# Locating a required effective electron mass among crystals of space group Cm that contain sulfur

The question is which of 10 crystals of space group Cm that contain sulfur has an effective electron mass of 0.275 mₑ, within 0.010 mₑ. The effective electron mass is calculated for one candidate at a time with PBEsol in VASP.

The table below lists the band gap of each candidate, as obtained in earlier calculations.

<table>
<tr><th>candidate</th><th>band gap (eV)</th></tr>
<tr><td>ZrHfSN2</td><td>0.9</td></tr>
<tr><td>Sb2As2Te3S3</td><td>0.4</td></tr>
<tr><td>Li4Sn2S5O</td><td>1.7</td></tr>
<tr><td>Tl3AsSe2S</td><td>0.3</td></tr>
<tr><td>MnHgS2</td><td>0.5</td></tr>
<tr><td>KPH2SO3</td><td>4.6</td></tr>
<tr><td>Zn3Cd3Te5S</td><td>0.6</td></tr>
<tr><td>MgCdSeS</td><td>1.5</td></tr>
<tr><td>Mg5PbTeSe4S</td><td>1.4</td></tr>
<tr><td>MgCd4HgSe3S3</td><td>0.7</td></tr>
</table>

For crystals of space group Cm that contain sulfur, the effective electron mass is mostly larger where the band gap is larger, according to earlier results. This relation informs the selection.

The first crystal taken up is ZrHfSN2, and its effective electron mass is found to be 0.577 mₑ. As the value is too high, a candidate with a smaller band gap is selected, namely Tl3AsSe2S, with 0.3 eV. Its result is 0.280 mₑ. The result matches the target of 0.275 mₑ within the tolerance, so this crystal is the one sought, found after two runs.